**Debye temperature of crystals that contain tellurium: search for a target value**

The search looks among 11 crystals that contain tellurium for one with a Debye temperature of 176 K, within 1 K. Candidates are calculated one by one with bond-order in LAMMPS 22 Jul 2025. Known values of the mean atomic mass for all candidates are given below.

| candidate | structure | mean atomic mass (u) |
|---|---|---|
| Cd2TeSe | Pmn2_1 | 108 |
| ZnCd3Te4 | P-43m | 114 |
| ZnCd2Te3 | Cmc2_1 | 112 |
| ZnCdTe2 | I-42d | 108 |
| Cd4Te3Se | P-43m | 114 |
| CdTe | zinc blende | 120 |
| ZnCd7Te8 | P3m1 | 117 |
| Zn2CdTe3 | C222_1 | 104 |
| ZnCd2Te3 | Cm | 112 |
| ZnTe | wurtzite | 96 |
| ZnTe | zinc blende | 96 |

Earlier results for crystals that contain tellurium show that those with a higher mean atomic mass mostly have a lower Debye temperature. This trend guided the choice of candidates. The first candidate is ZnCdTe2, with a Debye temperature of 198 K. The target lies below this value, so CdTe, at a higher mean atomic mass of 120 u, is calculated next: 169 K. Linear estimation places the target at a mean atomic mass near 117 u. Among the candidates left, ZnCd7Te8 lies nearest, at 117 u, and its result is 176 K. The search ends with this crystal, which meets the target of 176 K after three runs.